**Effective hole mass across crystals of four elements: locating a match**

Which of 9 crystals of four elements has an effective hole mass of 0.47 mₑ, within 0.02 mₑ? Candidates are calculated one by one with MS2 in GPAW 26.7.0.

Candidates and their band gap, from earlier calculations:

| candidate | structure | band gap (eV) |
|---|---|---|
| Ga4SeC2S | I-4 | 1.7 |
| ZrMnIrGe | F-43m | 0.8 |
| Na2LiInP2 | P-4m2 | 1.0 |
| In4SeC2S | I-4 | 0.6 |
| GaIn2AsP2 | Imm2 | 0.9 |
| ScAlGaN3 | I4mm | 1.2 |
| Al4SeC2S | I-4 | 1.8 |
| Li2ScBiS4 | C2/m | 1.8 |
| Li2ScAsS4 | C2/m | 1.9 |

For crystals of four elements, a larger band gap has mostly come with a larger effective hole mass in earlier results, and the choice uses this. A first run on Ga4SeC2S returns an effective hole mass of 0.29 mₑ. Below target, so Li2ScAsS4 is chosen for its larger band gap of 1.9 eV. It yields 0.72 mₑ. The last result is above the target, so the search moves to a smaller band gap. Al4SeC2S, with 1.8 eV, gives 0.47 mₑ. With this result, the crystal sought is identified.